## Target maximum zone-centre phonon frequency without LO shift: a search through crystals that contain rhenium

Target: a maximum zone-centre phonon frequency without LO shift of 935.38 cm⁻¹, within 20.00 cm⁻¹. Candidates: 11 crystals that contain rhenium. Each is calculated in turn with PBEsol in the unnamed plane-wave code.

Earlier calculations give the mean nearest-neighbour distance for every candidate. The table lists them.

```json
[
  {"candidate": "OsRe3", "structure": "Pm-3n", "mean nearest-neighbour distance (Å)": 2.517},
  {"candidate": "TiTaRe2", "structure": "P4mm", "mean nearest-neighbour distance (Å)": 2.699},
  {"candidate": "CsRe2P2", "structure": "I4/mmm", "mean nearest-neighbour distance (Å)": 2.644},
  {"candidate": "Zr2V2ReW", "structure": "C2/m", "mean nearest-neighbour distance (Å)": 2.747},
  {"candidate": "GaRe3", "structure": "Pm-3n", "mean nearest-neighbour distance (Å)": 2.508},
  {"candidate": "NaInRe2O8", "structure": "I-4", "mean nearest-neighbour distance (Å)": 1.891},
  {"candidate": "Zr2Nb2ReW", "structure": "C2/m", "mean nearest-neighbour distance (Å)": 2.824},
  {"candidate": "SrReF6", "structure": "R-3m", "mean nearest-neighbour distance (Å)": 2.042},
  {"candidate": "Sr2ReGeO6", "structure": "P-3m1", "mean nearest-neighbour distance (Å)": 2.085},
  {"candidate": "NbRe2", "structure": "CdI2 type", "mean nearest-neighbour distance (Å)": 2.709},
  {"candidate": "TiNb2Re", "structure": "P2/m", "mean nearest-neighbour distance (Å)": 2.695}
]
```

For crystals that contain rhenium, earlier results link the mean nearest-neighbour distance to the maximum zone-centre phonon frequency without LO shift. A larger mean nearest-neighbour distance mostly means a lower maximum zone-centre phonon frequency without LO shift. Candidates are chosen accordingly. First, TiNb2Re is tried. Its maximum zone-centre phonon frequency without LO shift is 256.93 cm⁻¹. Since the value is too low, NaInRe2O8 follows. Its mean nearest-neighbour distance of 1.891 Å is smaller. The calculation gives 948.72 cm⁻¹. Its value meets the target of 935.38 cm⁻¹ within the tolerance. The search stops with this crystal.